The task was to identify, among 12 crystals that contain nitrogen, a crystal with a band gap of 1.21 eV ± 0.20 eV. I calculated candidates one by one using r2SCAN in the unnamed code.

The table below lists the mean atomic mass of each candidate, which was already known.

| candidate | structure | mean atomic mass (u) |
|---|---|---|
| CsNO3 | Pmmn | 38.98 |
| BN | Amm2 | 12.41 |
| TaN | WC type | 97.48 |
| Ga2PN | I-42d | 46.11 |
| InGa3N4 | P3m1 | 47.50 |
| Li2CN2 | I4/mmm | 10.78 |
| GaAlN2 | P3m1 | 31.18 |
| Hf2N | rutile | 123.66 |
| GaN | P6_3/mmc | 41.87 |
| Zr3N2 | R-3c | 60.34 |
| YAl3N4 | Imm2 | 28.23 |
| GaN | R3m | 41.87 |

Earlier results for crystals that contain nitrogen show that those with a higher mean atomic mass mostly have a smaller band gap. I use this to guide the choice. I started with TaN and obtained 0.00 eV. The result is below the target. Next came Zr3N2, with a lower mean atomic mass of 60.34 u, which gave 0.00 eV. Since the value falls short of the target, I took CsNO3, whose mean atomic mass is lower at 38.98 u. The result was 3.73 eV. By a linear estimate from the last two results, the target corresponds to a mean atomic mass near 53.41 u. The closest candidate left is InGa3N4, at 47.50 u. It gave 1.07 eV. That matches the target of 1.21 eV within the tolerance, so this is the crystal I was after.